Which of 11 films with (11-20) faces that contain yttrium has a surface energy of 0.79 J/m², within 0.05 J/m²? We calculate the surface energy for one candidate at a time with PET-OMat-S in UPET.

The table below shows the mean nearest-neighbour distance of each candidate, as found in earlier calculations.

| candidate | crystal structure | film | mean nearest-neighbour distance (Å) |
|---|---|---|---|
| Ca2Y2As2C(11-20) | P-6m2 | 10.4 Å | 2.608 |
| Y2AlInN4(11-20) | P3m1 | 7.2 Å | 2.043 |
| YAuGe(11-20) | P6_3mc | 8.9 Å | 2.697 |
| LaY(11-20) | R3m | 7.4 Å | 3.484 |
| NaYS2(11-20) | R-3m | 4.0 Å | 2.615 |
| YB2(11-20) | P6/mmm | 9.8 Å | 2.046 |
| Y3Si2I(11-20) | P-3m1 | 4.1 Å | 2.762 |
| YInP2(11-20) | R-3m | 4.0 Å | 2.582 |
| YTaBe2Si2(11-20) | P-3m1 | 5.6 Å | 2.396 |
| YAlO3(11-20) | R-3c | 7.9 Å | 1.945 |
| YTaC2(11-20) | R-3m | 6.5 Å | 2.145 |

Earlier results for films with (11-20) faces that contain yttrium link the two properties: a larger mean nearest-neighbour distance usually means a lower surface energy. We use this to choose. Starting with Y2AlInN4(11-20), we obtain 0.95 J/m². The result exceeds the target, so a larger mean nearest-neighbour distance is needed. YTaC2(11-20) has 2.145 Å and gives 2.13 J/m². The result for YTaC2(11-20) went the wrong way. The mean nearest-neighbour distance does not fully control the result. The search continues. We need to come down, so we choose LaY(11-20), whose mean nearest-neighbour distance is larger, at 3.484 Å. This gives 0.82 J/m². The target was 0.79 J/m², and this crystal meets it. We stop after three runs.